At which strain along [001] under uniaxial stress does the volume per atom of TiSnS4 (Imma) come to 21.793 Å³, to within 0.008 Å³? We answer this question with PET-MAD-S 1.6 calculations in UPET. Runs may be carried out at -1, -0.5, 0, +0.5 and +1 %, and at no other settings.

Starting at +0.5 %, we obtain 21.873 Å³. Because stretching a crystal usually gives it more volume, a result that is too high tells us on which side of the current setting to look. The next run uses 0 % and yields 21.834 Å³. A linear estimate from the last two results places the target near -0.53 %. We therefore run at -0.5 %, the nearest setting available, and obtain 21.789 Å³. The result therefore meets the target within the tolerance. In total, three runs were needed.